The question here is which thickness of a film with (010) faces brings the work function of CuSe2 (Pnnm) to 5.10 eV within 0.01 eV, and we address it with PBEsol in Quantum ESPRESSO. Runs were possible at 6.1, 9.2, 12.2 and 15.3 Å and at no other settings, which limits the question to these points.

Starting at 15.3 Å, the calculation returns 5.03 eV. With the first run at a limit of the range and its value too low, the search could move in one direction only. It turned next to 9.2 Å, and the result was 5.10 eV. That is close enough to the target of 5.10 eV, and the search is complete after two runs.